Using PBEsol in VASP, I calculate the maximum atomic spin moment of 9 crystals of space group P-4m2 one at a time until one reaches 3.46 μB within 0.10 μB.

I list below the known mean nearest-neighbour distance of the candidates, as obtained in earlier calculations.

| candidate | mean nearest-neighbour distance (Å) |
|---|---|
| Mn2NiCuBi2 | 2.611 |
| MnAl2ReGe2 | 2.532 |
| FeNi3PtRu3 | 2.531 |
| MnAl2ReSn2 | 2.644 |
| HfVO4 | 1.975 |
| La2CoCuSb4 | 2.870 |
| MnAl2ReSi2 | 2.474 |
| RbVCuN2 | 2.158 |
| AlRuN2 | 1.891 |

The choice follows what earlier results show for crystals of space group P-4m2, namely that the maximum atomic spin moment tends to rise with the mean nearest-neighbour distance.

1. The first candidate is HfVO4, with a maximum atomic spin moment of 1.04 μB.
2. That is too low, so I take a crystal with a larger mean nearest-neighbour distance next: Mn2NiCuBi2, whose mean nearest-neighbour distance is 2.611 Å. It gives 3.90 μB.
3. From the last two results, a linear estimate puts the target at a mean nearest-neighbour distance of about 2.513 Å. Among the remaining crystals, FeNi3PtRu3 is closest with 2.531 Å. It gives 2.21 μB.
4. Since this falls short, the next candidate should have a larger mean nearest-neighbour distance. I choose MnAl2ReGe2, at 2.532 Å, and get 2.52 μB.

No untried candidate has a mean nearest-neighbour distance in the window from 2.532 Å to 2.611 Å, which is where the results and the search rule point. I therefore end the search after four runs. The nearest value came from Mn2NiCuBi2: 3.90 μB.